To find where the uniaxial stress of ThGeSe (I4/mmm) comes to 2.3 GPa, within 0.3 GPa, we vary the strain along [100] under uniaxial stress and calculate each setting with r2SCAN in the unnamed code. Only the settings -2.4, -1.2, +1.2 and +2.4 % are available for calculation.

At -2.4 %, the calculation returns -3.4 GPa. So far the result is too low, and physics points the way: more stretching needs more tensile stress. The search therefore tries +1.2 % and obtains 1.6 GPa. We continue in the same direction to +2.4 % and obtain 3.2 GPa. No setting meets the target. The neighbours +1.2 % and +2.4 % bracket 2.3 GPa, but both miss it by more than the tolerance allows. Of the two, +1.2 % comes closest with 1.6 GPa, and a straight line between them crosses the target near +1.7 %.

For reference, the table gathers all of these runs in the order they happened.

| strain (%) | uniaxial stress (GPa) |
|---|---|
| -2.4 | -3.4 |
| 1.2 | 1.6 |
| 2.4 | 3.2 |